The aim is to find which of 9 crystals that contain copper has a mean nearest-neighbour distance of 1.994 Å, within 0.030 Å. The mean nearest-neighbour distance is calculated for one candidate at a time, with PBEsol in Quantum ESPRESSO 7.5. Each candidate's mean atomic mass is already available. The values are given below.

| candidate | mean atomic mass (u) |
|---|---|
| Al2CuAg2 (I4/mmm) | 66.7 |
| CuAgPdSn (F-43m) | 99.1 |
| MnCuSb (I-4m2) | 80.1 |
| Al4Ni3Cu2Pt (P3m1) | 60.6 |
| CuBS2 (I-42d) | 34.6 |
| Sc2CuSiN4 (P-6m2) | 29.7 |
| Nb2CuRu (P4/mmm) | 87.6 |
| CuAgPt2 (Heusler) | 140.4 |
| FeCuBr4 (Cmmm) | 73.2 |

The choice of candidates rests on earlier results for crystals that contain copper. In these, the mean nearest-neighbour distance is mostly larger where the mean atomic mass is higher. Beginning with Al2CuAg2, the calculated mean nearest-neighbour distance is 2.641 Å. Since the result is too high, Sc2CuSiN4 is chosen next for its lower mean atomic mass of 29.7 u. It yields 1.941 Å. A straight line through the last two points indicates a mean atomic mass of about 32.5 u, and CuBS2, whose mean atomic mass of 34.6 u is the nearest among the rest, returns 2.013 Å. This crystal is therefore the one that was sought.